Target: a density of 7.9 g/cm³, within 0.2 g/cm³. Candidates: 15 crystals that contain calcium. Each is calculated in turn with PBE in VASP.

The mean atomic mass is known for all candidates and is given here.

```
candidate    structure  mean atomic mass (u)
Ca4SiSe2         I-42m                 49.48
CaAl2Sb2         P-3m1                 67.51
Ca3H4            Im-3m                 17.75
Ca4B3               P1                 27.53
Ca2Se      cubic Laves                 53.04
CaB3              Pnnm                 18.13
CaZr3       Cu3Au type                 78.44
Ca4Ge2N          P-3m1                 45.65
CaI             P6/mmm                 83.49
Ca2Sn2N         I4/mmm                 66.32
Ca3Mn       Cu3Au type                 43.79
CaV2          fluorite                 47.32
CaTa2         P6_3/mmc                133.99
CaOs         rock salt                115.15
CaF2            P4/mmm                 26.02
```

Among crystals that contain calcium, those with a higher mean atomic mass mostly have a higher density. The search uses this.

Run 1 is Ca4Ge2N. Its density comes out as 3.0 g/cm³.

Too low, so the search moves to a higher mean atomic mass. CaOs has 115.15 u and gives 7.8 g/cm³.

That matches 7.9 g/cm³. Search done after two runs.